The aim was to find, among 11 crystals with the zinc-blende structure, one whose Debye temperature is 184.47 K to within 10.00 K. I used PET-MAD-S 1.6 in UPET 0.3.1 and calculated one candidate at a time. For each candidate, the volume per atom is already known from earlier calculations. I collect these values in the following table.

| candidate | volume per atom (Å³) |
|---|---|
| HgSe | 29.814 |
| YN | 18.239 |
| SnC | 16.098 |
| AlAs | 22.926 |
| MgS | 22.700 |
| NbC | 14.120 |
| YP | 31.073 |
| CuS | 17.231 |
| GaBi | 32.113 |
| MgSe | 26.396 |
| CdSe | 28.863 |

I relied on a trend seen in earlier results for crystals with the zinc-blende structure: where the volume per atom is larger, the Debye temperature mostly falls.

A first run for NbC gives 456.25 K. Too high, so I looked for a larger volume per atom and took CdSe (28.863 Å³). The result is 181.53 K. This crystal meets the target of 184.47 K, and I ended the search here.